The search covers 10 films with (10-10) faces that contain sulfur, with the goal of an ionisation energy of 4.4 eV within 0.1 eV. One candidate at a time is calculated with PBEsol, run in Quantum ESPRESSO. Earlier calculations provide the mean nearest-neighbour distance for every candidate. These values are collected in the following table.

| candidate | crystal structure | film | mean nearest-neighbour distance (Å) |
|---|---|---|---|
| Cd3Se2S(10-10) | – | 11 Å, S at the surface | 2.5325 |
| Sn3Se2S(10-10) | P-3m1 | 14.4 Å | 2.7586 |
| CdS(10-10) | wurtzite | 14.3 Å | 2.4841 |
| NaS(10-10) | P-62m | 17.6 Å | 2.4654 |
| Zn2SeS(10-10) | P6_3mc | 6.7 Å | 2.2773 |
| Zr2HfS6(10-10) | P-3m1 | 8.1 Å | 2.4357 |
| CdPbS2(10-10) | R-3m | 5.8 Å | 2.5607 |
| ZnS(10-10) | wurtzite | 16.4 Å | 2.2855 |
| HgS(10-10) | wurtzite | 7.2 Å | 2.4647 |
| Pb4SeS3(10-10) | R-3m | 3.6 Å | 2.6590 |

In earlier results for films with (10-10) faces that contain sulfur, candidates with a larger mean nearest-neighbour distance have mostly had a lower ionisation energy. This is used here to narrow the choice. Starting with ZnS(10-10), we obtain 6.0 eV. The value is above the target. The next candidate therefore has a larger mean nearest-neighbour distance: CdPbS2(10-10), at 2.5607 Å, gives 5.1 eV. Since the last result is too high, Pb4SeS3(10-10) is chosen next for its larger mean nearest-neighbour distance of 2.6590 Å. The calculation gives 4.5 eV. The result falls within the tolerance, so this crystal is the one sought, found after three runs.